One candidate at a time, the minimum direct gap is calculated with WC in Quantum ESPRESSO 7.5 until one of 10 crystals of space group Cm gives 1.461 eV within 0.100 eV. Structures: relaxed with PBEsol before these calculations.

The mean atomic mass is already known for each candidate:

```
candidate   mean atomic mass (u)
SiGeN2O                       29
Rb2BrClO6                     38
Cd5HgSe3S3                    91
Sc2TiSiO7                     25
LaSb3O8                       53
Al3InAs4                      62
Y2Sc2Al3N7                    32
HgPb4SeS4                    124
La5YO9                        62
Zn5Se2S3                      58
```

Among crystals of space group Cm, those with a higher mean atomic mass have mostly had a smaller minimum direct gap in earlier results. The choice follows this trend. First run on HgPb4SeS4: 0.808 eV. Since the value is below the target, Cd5HgSe3S3 follows, with its lower mean atomic mass of 91 u. It gives 0.361 eV. Contrary to the expected trend, Cd5HgSe3S3 ends up further from the target. The mean atomic mass does not account for everything. Being below the target, this result points to a crystal with a lower mean atomic mass. Al3InAs4, whose mean atomic mass is 62 u, gives 1.092 eV. A straight line through the last two results puts the target at a mean atomic mass of about 47 u. Nearest among those left: LaSb3O8 (53 u), giving 2.289 eV. A linear estimate through the last two points gives a mean atomic mass of about 59 u. Candidate Zn5Se2S3 (58 u) is nearest and gives 1.414 eV. That matches the target within tolerance. The search ends with this crystal.